Finding the pressure at which Ni3Cu (Cu3Au type) reaches a target volume per atom

Calculations with PBEsol in the unnamed code are used to find the pressure that brings the volume per atom of Ni3Cu (Cu3Au type) to 10.221 Å³, within 0.020 Å³. Calculations can be done at 0, 2, 4, 6 and 8 GPa and at no other setting.

At 0 GPa, the first run gives 10.582 Å³. It is known that pressure lowers the volume per atom. With the current value too high, the search continues at 2 GPa, which yields 10.485 Å³. A straight line through the two latest results crosses the target near 7.4 GPa. The closest available setting is 8 GPa, and it yields 10.224 Å³. This is within the tolerance, and the search ends.